We search 15 films with (100) faces for one with a minimum direct gap of 2.147 eV, allowing 0.070 eV either way. Each candidate is calculated on its own, with PBEsol in the unnamed plane-wave code.

The table below lists the mean nearest-neighbour distance for each candidate, taken from earlier calculations.

| candidate | crystal structure | film | mean nearest-neighbour distance (Å) |
|---|---|---|---|
| Ga5Sb3AsP(100) | – | 8 Å, P at the surface | 2.483 |
| LiInO2(100) | I4_1/amd | 10.8 Å | 2.141 |
| Mg2ZnCd2S5(100) | Imm2 | 4.0 Å | 2.349 |
| SnSiO4(100) | I-4 | 7.9 Å | 1.682 |
| Ca4Bi2O(100) | I4/mmm | 4.7 Å | 2.635 |
| Bi2SO2(100) | Pnnm | 5.7 Å | 2.287 |
| Zn2CdTe3(100) | I-4m2 | 6.6 Å | 2.632 |
| Zn4CdTe4Se(100) | Imm2 | 6.4 Å | 2.535 |
| Cd4HgTe5(100) | I-4 | 15.4 Å | 2.746 |
| Sc2GaN3(100) | Cmc2_1 | 10.7 Å | 2.004 |
| Zn5Se2S3(100) | C2 | 4.3 Å | 2.238 |
| Cd2SeS(100) | P4/nmm | 4.0 Å | 2.532 |
| Al2In2S5O(100) | C2 | 18.1 Å | 2.223 |
| Mg2InCuS4(100) | I-42m | 5.6 Å | 2.378 |
| Ga3In2As5(100) | I-4m2 | 4.1 Å | 2.447 |

We can use a trend seen in earlier results for films with (100) faces. Those with a larger mean nearest-neighbour distance mostly have a smaller minimum direct gap, which tells us where to look.

1. The first candidate is Zn4CdTe4Se(100), which gives 1.716 eV.
2. We are below the target, which points to a smaller mean nearest-neighbour distance. The next candidate is Mg2InCuS4(100), with a mean nearest-neighbour distance of 2.378 Å, and it gives 1.343 eV.
3. The result for Mg2InCuS4(100) moved away from the target, against the rule of thumb. So the mean nearest-neighbour distance does not decide everything here, and we carry on with the search. To bring the value up, we go to a crystal with a smaller mean nearest-neighbour distance: LiInO2(100), at 2.141 Å. This gives 2.112 eV.

This is the one we were after, with the target of 2.147 eV met, and the search ends after three runs.